We searched for the uniaxial strain along x that gave Cd (hcp) a volume per atom of 22.68 Å³, within 0.04 Å³. The calculations used PBE in the unnamed plane-wave code. Runs were possible only at -3, -2.5, -2, -1.5, -1, -0.5, 0, +0.5, +1, +1.5, +2, +2.5 and +3 %.

At 0 %, the first run gave 22.89 Å³. The current value was too high. The next step followed from the fact that stretching a crystal usually gives it more volume. We chose -3 %. It gave 22.20 Å³. A straight line through the last two runs reached the target at about -0.91 %. The nearest available setting was -1 %. It gave 22.66 Å³. The result was close enough to the target of 22.68 Å³. The search ended after three runs.